### Finding a crystal with a set density among crystals of space group P6_3/mmc

To find which of 9 crystals of space group P6_3/mmc reaches a density of 4.422 g/cm³ within 0.200 g/cm³, we ran RPBE calculations in VASP 6.6.1, one candidate at a time.

The candidates and their already known mean atomic masses were as follows.

```
candidate	mean atomic mass (u)
Cr	52.0
In	114.8
Lu	175.0
Al	27.0
Sc	45.0
Na	23.0
Be	9.0
B	10.8
As	74.9
```

The choice followed earlier results for crystals of space group P6_3/mmc, in which a higher mean atomic mass was mostly accompanied by a higher density. The first candidate was Al, and its density came out as 2.657 g/cm³. The result fell short of the target, so we went to Cr, whose mean atomic mass of 52.0 u is higher. It gave 7.106 g/cm³. A linear estimate gave about 36.9 u for the mean atomic mass. The closest candidate left was Sc, with 45.0 u, and it came out at 2.900 g/cm³. The search ended without a match. Based on the results so far and the rule that guided the search, the wanted crystal should have had a mean atomic mass between 45.0 u and 52.0 u, but none of the untried candidates fell in that range. The closest result was that of Sc, at 2.900 g/cm³.